### Identifying one of the sheets that contain germanium with a specified minimum direct gap

Among 8 sheets that contain germanium, a crystal with a minimum direct gap of 1.019 eV is sought, within a tolerance of 0.030 eV. Each candidate is calculated in turn, with vdW-DF-cx in SIESTA 5.4.2.

From previous calculations, the following values of the mean nearest-neighbour distance are known for the candidates.

```
candidate            form  mean nearest-neighbour distance (Å)
GeSb2Te2Se2  single layer                               2.8843
GeSnSe4      single layer                               2.6446
Sc2Ge2S5         2 layers                               2.5999
GeSb2Te3Se   single layer                               2.9441
Ge2SeS           3 layers                               2.5161
GeBi2Te4         2 layers                               3.0481
GeSn3O4      single layer                               2.1541
GeSnSb4Te8   single layer                               3.0268
```

For sheets that contain germanium, previous results indicate that the minimum direct gap is mostly smaller when the mean nearest-neighbour distance is larger. This is used to order the candidates. The search began with GeSb2Te3Se. Its minimum direct gap came out as 0.759 eV. The result falls short of the target. The next candidate is therefore GeSb2Te2Se2, whose mean nearest-neighbour distance is smaller at 2.8843 Å. Its result was 0.355 eV. For GeSb2Te2Se2, the result moved in the wrong direction. This shows that the mean nearest-neighbour distance is not all that matters. The search continues with the remaining candidates. As the value is too low, the search moved to a smaller mean nearest-neighbour distance, choosing Sc2Ge2S5 (2.5999 Å). The calculation gave 1.009 eV. The result matches the target of 1.019 eV, so this is the crystal that was looked for. The search took three runs.